To find which of 11 crystals of space group I-4m2 reaches a minimum direct gap of 2.220 eV to within 0.200 eV, candidates were calculated in turn using GLLB-SC as implemented in GPAW. The atomic positions and cell shapes had been optimized beforehand with r2SCAN.

The candidates are listed below together with their known mean atomic masses.

| candidate | mean atomic mass (u) |
|---|---|
| Al2GaSb3 | 81 |
| Al2InAs2P | 58 |
| TaAlSiGeO8 | 36 |
| Zn3SeS2 | 57 |
| Ga3As2P | 65 |
| Al2GaP3 | 36 |
| Al2GaAs3 | 58 |
| ZrBN2Cl | 33 |
| Si2Sn | 58 |
| Al2BSb3 | 72 |
| MgScSe2I | 71 |

In earlier results for crystals of space group I-4m2, the minimum direct gap mostly falls as the mean atomic mass rises, and this relation guided which candidate came next. The initial candidate, Zn3SeS2, has a calculated minimum direct gap of 3.042 eV. The result lies above the target, and the search moves to a higher mean atomic mass. For Ga3As2P (65 u) the calculation yields 1.575 eV. As the value is below the target, Al2InAs2P is chosen next for its lower mean atomic mass of 58 u, and it gives 2.259 eV. Its result meets the target of 2.220 eV within the tolerance, which identifies it as the crystal sought.